**The density of states near the Fermi level as a search criterion across films with (010) faces**

Target: a density of states near the Fermi level of 0.59 states/eV per atom, within 0.01 states/eV per atom. Candidates: 9 films with (010) faces. Method: r2SCAN in the unnamed code, one candidate per run. Earlier calculations give the mean nearest-neighbour distance of each candidate:

\begin{tabular}{lrrr}
\hline
candidate & crystal structure & film & mean nearest-neighbour distance (Å) \\
\hline
Sc2Nb2AgAu(010) & Cm & 4.5 Å & 2.79 \\
CoNi2IrSi4(010) & – & 12 Å, Ir at the surface & 2.27 \\
TiSi(010) & Cmmm & 16.4 Å & 2.64 \\
Sc2Pt3Si2(010) & Pbam & 4.3 Å & 2.52 \\
Al5Ni2Cu3(010) & Cm & 4.0 Å & 2.41 \\
MoAs2(010) & C2/m & 9.8 Å & 2.54 \\
Zr2SiC(010) & Pmc2\_1 & 15.1 Å & 2.35 \\
TiTaSi4(010) & Amm2 & 7.1 Å & 2.46 \\
CoPtSi2(010) & Pmc2\_1 & 17.7 Å & 2.28 \\
\hline
\end{tabular}

Earlier results for films with (010) faces show that a larger mean nearest-neighbour distance mostly goes with a higher density of states near the Fermi level. This guides the choice.

For Sc2Nb2AgAu(010), the first candidate, the density of states near the Fermi level is 0.74 states/eV per atom.

This is too high, so a crystal with a smaller mean nearest-neighbour distance is next: TiSi(010), with 2.64 Å. It gives 0.59 states/eV per atom.

This is the crystal sought. In total, two runs were made.